For ZnCd3S4 (Cm), we look for the strain along [100] under uniaxial stress that gives a uniaxial stress of -0.6 GPa, to within 0.1 GPa. Each run is an optB88-vdW calculation in SIESTA. Only the settings -2.4, -1.2, +1.2 and +2.4 % are open to calculation, and no values in between can be tried.

The first run, at +2.4 %, gives 1.3 GPa.

So far the value is too high. Physics gives a clear hint here: more stretching needs more tensile stress. Following that hint, we move to +1.2 % and obtain 0.6 GPa.

Drawing a straight line through the last two results, we expect the target at roughly -0.9 %. We run at -1.2 %, the closest available setting, and obtain -0.6 GPa.

The search is finished, since this value is close enough to -0.6 GPa. It took three runs.